We searched for the pressure that brings the mean nearest-neighbour distance of LaAlGe (I4_1md) to 2.723 Å within 0.001 Å, calculating each setting with PBEsol in the unnamed plane-wave code. Calculations are available only at 0, 0.5, 1 and 1.5 GPa, so the answer is limited to these settings.

A first calculation at 0 GPa yields 2.726 Å. Given that pressure usually brings the atoms closer together, a value that is too high points toward 1 GPa, and the run there gave 2.717 Å. The last two runs, joined by a straight line, suggest roughly 0.33 GPa, and the nearest setting we could use, 0.5 GPa, yields 2.721 Å. No setting meets the tolerance. The target of 2.723 Å lies between the results at the neighbouring settings 0 GPa and 0.5 GPa, but neither is close enough. The nearest is 0.5 GPa, with 2.721 Å, and a straight line between the two results reaches the target at about 0.30 GPa.